Calculations with PBE in CP2K determine the strain along [0001] under uniaxial stress at which Hf2NbN3 (P-3m1) has a volume per atom of 11.566 Å³, to within 0.010 Å³. The available settings are limited to 0, +1.5, +3 and +4.5 %.

Run 1 at 0 % yields 11.361 Å³.

The result so far is too low, and stretching a crystal usually gives it more volume. This points to +1.5 %, which gives 11.428 Å³.

The last two runs, joined by a straight line, put the target near +4.6 %. The run at +4.5 %, the closest setting available, gives 11.565 Å³.

This meets the target of 11.566 Å³ within tolerance, so no further runs are needed.